The question taken up next concerns ZrW2 (cubic Laves): which biaxial strain in the (001) plane gives it a maximum zone-centre phonon frequency without LO shift of 271 cm⁻¹, to within 1 cm⁻¹? It is settled by calculations with PBE in VASP. Calculations are available at -3.6, -2.4, -1.2 and 0 % and at no other settings.

At 0 %, the starting point, the result is 256 cm⁻¹.

Since the first run sat at a limit of the range and undershot, the remaining candidates all lie on one side. Of these, -1.2 % comes next, with a result of 263 cm⁻¹.

A straight line through the last two runs reaches the target at about -2.6 %. The nearest available setting is -2.4 %, which gives 270 cm⁻¹.

This lies within the tolerance of the target, and the search ends after three runs.